Maximum zone-centre phonon frequency without LO shift across a set of crystals that contain germanium

Which of 17 crystals that contain germanium has a maximum zone-centre phonon frequency without LO shift of 422.23 cm⁻¹, within 30.00 cm⁻¹? The maximum zone-centre phonon frequency without LO shift is calculated with PBEsol in the unnamed plane-wave code, one candidate at a time. The mean nearest-neighbour distance of each candidate, known from earlier calculations, is listed below.

| candidate | mean nearest-neighbour distance (Å) |
|---|---|
| Ta4Si3Ge (Pmmm) | 2.58 |
| MgGeN2 (P3m1) | 1.88 |
| MgGeBi2 (I-42d) | 2.77 |
| CoPtSiGe (Pmn2_1) | 2.34 |
| BaPdSiGe2 (I4mm) | 2.67 |
| Ti2InGe (P6_3/mmc) | 2.60 |
| SiGeO4 (P2_1) | 1.66 |
| PdRuGe (half-Heusler) | 2.48 |
| SiGePb6O2 (P4/mmm) | 2.66 |
| Ge3TeSe2 (C2/c) | 2.79 |
| Ca2GeO4 (P2_1/c) | 1.91 |
| Hf2GeSn (R3m) | 2.75 |
| Pd4SiGe (P-6m2) | 2.54 |
| NiPtSiGe (Pmn2_1) | 2.37 |
| SiGe3Sn2N8 (Cm) | 1.95 |
| OsGe (P2_13) | 2.44 |
| Sc5GeTe4 (I4/m) | 2.75 |

Earlier results for crystals that contain germanium show that those with a larger mean nearest-neighbour distance mostly have a lower maximum zone-centre phonon frequency without LO shift. This trend guides the choice of candidates.

The first candidate is SiGePb6O2, with a maximum zone-centre phonon frequency without LO shift of 365.48 cm⁻¹. The value is too low, so we turn to Ta4Si3Ge, whose mean nearest-neighbour distance is smaller at 2.58 Å. Its result is 403.89 cm⁻¹. This crystal satisfies the tolerance and is the one looked for, and the search concludes after two runs.